Question: at which pressure does the Fermi velocity of Mo (bcc) reach 7.887 ×10⁵ m/s, within 0.009 ×10⁵ m/s? Calculations with revPBE in FLEUR MaX-R8.1 answer it. Structures were relaxed with PBE before these calculations. Runs are available only at 0, 1.5, 3 and 6 GPa.

The first run is at 0 GPa. It gives 7.805 ×10⁵ m/s.

First run: extreme setting, value too low. Remaining settings lie on one side. Run at 3 GPa gives 7.893 ×10⁵ m/s.

That is close enough to 7.887 ×10⁵ m/s. Search done after two runs.

Interpolating between the runs gives about 2.80 GPa for exactly 7.887 ×10⁵ m/s.